### A search of crystals that contain magnesium for a given band gap

Which of 11 crystals that contain magnesium has a band gap of 2.041 eV, within 0.100 eV? The band gap is calculated for one candidate at a time with PBEsol in GPAW. The structures used here had been relaxed beforehand with a different method, LDA.

The table gives the known mean atomic mass of all candidates.

| candidate | mean atomic mass (u) |
|---|---|
| MgZn3Be2Se6 (P31m) | 59 |
| MgTiO3 (I4/mcm) | 24 |
| MgZnCu (Imma) | 51 |
| MgZn2CdO4 (Pm) | 41 |
| MgSn2O4 (C2/m) | 47 |
| MgSiO3 (C2/m) | 20 |
| MgZnO2 (P3m1) | 30 |
| MgCd2O3 (Cm) | 50 |
| MgVPO6 (Cm) | 22 |
| Mg2ZnO3 (P-3m1) | 27 |
| Mg3SeS2 (P-3m1) | 36 |

Earlier results for crystals that contain magnesium show that those with a higher mean atomic mass mostly have a smaller band gap. This guides the choice of the next candidate. Mg2ZnO3 is calculated first, and its band gap is 3.246 eV. The value is too high. We move to a higher mean atomic mass and take MgZn2CdO4 (41 u), which gives 0.685 eV. A straight line through the last two results puts the target at a mean atomic mass of about 34 u. Of the remaining candidates, Mg3SeS2 comes nearest (36 u), and it gives 1.975 eV. This value satisfies the tolerance, and the search among the crystals stops with this one.